## Control of the band gap of AlBAsN (R3m) by biaxial strain in the (10-10) plane

The target is a band gap of 0.86 eV ± 0.01 eV for AlBAsN (R3m). The required biaxial strain in the (10-10) plane is found from LAK runs in VASP 6.6.1. Calculations are available only at 0, +0.8, +1.6 and +2.4 %.

A first calculation at 0 % yields 1.03 eV. An end setting was tried first, and its result exceeded the target. Settings on one side are left, so +1.6 % is run next, yielding 0.90 eV. A straight line through the last two runs reaches the target at about +2.09 %. The nearest available setting, +2.4 %, gives 0.84 eV. Between the adjacent settings +1.6 % and +2.4 %, the result crosses the target of 0.86 eV without either falling within tolerance. +2.4 % is closest, with 0.84 eV. Linear interpolation gives about +2.13 %.